Suppose we want the lattice parameter a of Al3Pt2 (P-3m1) to be 4.182 Å, give or take 0.007 Å. What pressure is needed? Calculations with MACE-MPA-0, using MACE 0.3.16, will tell us. We are limited to a fixed set of settings here, namely 0, 5, 10 and 20 GPa, so no other values can be chosen.

The first run, at 0 GPa, gives 4.226 Å. At the moment the value is too high. It helps to recall that pressure usually shortens the lattice parameters. Following this, we choose 10 GPa, and the result is 4.143 Å. The last two runs define a straight line, which crosses the target near 5.3 GPa. The closest setting on offer is 5 GPa. It gives 4.181 Å. This lies within the tolerance, so the search is finished after three runs.